This report tracks a search for the share of La replaced by Pb that brings the mean nearest-neighbour distance of LaS (rock salt) to 2.9281 Å within 0.0020 Å, using PET-OMAD-S in UPET 0.3.1. The available settings are limited to 0, 25, 50, 75 and 100 %.

The first run, at 0 %, gives 2.9121 Å. Result of the first run: too low, at the end of the range of settings. The search therefore continues on the one remaining side, with 50 %, which gives 2.9283 Å. This is within tolerance of the target, so the search ends. By interpolation, the value would be exactly 2.9281 Å at about 49.4 %.